## A search over crystals of two elements for a set transverse speed of sound

We have 11 crystals of two elements. We look for one with a transverse speed of sound of 4.3 km/s, within 0.1 km/s. Each candidate is calculated separately with LDA, using SIESTA. For every candidate we already know the mean atomic mass. The table gives it.

```
candidate             mean atomic mass (u)
BiO2 (C2/c)                          80.33
LiCl (rock salt)                     21.20
ScN (rock salt)                      29.48
Si7Sn (I-42m)                        39.41
Mg2Pd (antifluorite)                 51.68
Au3Pd (P-6m2)                       174.33
MgTe (rock salt)                     75.95
Si5Sn (P3m1)                         43.19
PbO (rock salt)                     111.60
TaFe3 (Cu3Au type)                   87.12
InTe (NiAs type)                    121.21
```

Among crystals of two elements, a higher mean atomic mass mostly goes with a lower transverse speed of sound. This is known from earlier results, and it guides our choice.

For PbO, the first candidate, we get 2.0 km/s. This is too low. So we pick a crystal with a lower mean atomic mass: ScN, with 29.48 u. It gives 6.3 km/s. By a linear estimate, the target needs a mean atomic mass of about 67.68 u. The nearest crystal left is MgTe, with 75.95 u. Its value is 2.6 km/s. A straight line through the last two results puts the target at a mean atomic mass of about 54.60 u. Of the crystals left, Mg2Pd comes nearest, with 51.68 u. It gives 2.2 km/s. For Mg2Pd the value moved the wrong way. The rule of thumb fails here. The mean atomic mass alone does not decide the result. We continue. We are too low. A crystal with a lower mean atomic mass should help. Si7Sn has 39.41 u and gives 4.2 km/s. This is the crystal sought. We found it after five runs.